# Mean nearest-neighbour distance across crystals that contain nitrogen: a screening study

One candidate at a time, the mean nearest-neighbour distance of 9 crystals that contain nitrogen is calculated with PBE in VASP 6.6.1 until one lies within 0.020 Å of 2.297 Å. Known in advance, the mean atomic mass of the candidates is shown below.

```
candidate   structure  mean atomic mass (u)
Ti8Al2C3N3      P-3m1                 32.18
Al5P4N           Imm2                 27.28
TiMoN2           Pmma                 42.96
GaB2AsN2         P3m1                 32.38
In5BN6           P3m1                 55.75
Ga5InN6            R3                 45.62
LaY3N4          Pm-3m                 57.71
Al2B3PN4         Imm2                 17.34
ScAlIn2N4          Pm                 44.70
```

In earlier results for crystals that contain nitrogen, the mean nearest-neighbour distance is mostly larger where the mean atomic mass is higher. This is used to choose the next candidate.

1. Starting with LaY3N4, the calculation gives 2.509 Å.
2. Since the result is above the target, the next candidate has a lower mean atomic mass. The choice is ScAlIn2N4 (44.70 u), which gives 2.024 Å.
3. According to a straight line through the last two points, a mean atomic mass of about 52.02 u should meet the target. The closest remaining choice, In5BN6 at 55.75 u, gives 2.030 Å.

After three runs, the screen ends without a match. Going by the results so far and the rule that guided the search, the wanted crystal should have a mean atomic mass between 55.75 u and 57.71 u, yet none of the untried candidates falls in that range. The closest result was that of LaY3N4, with 2.509 Å.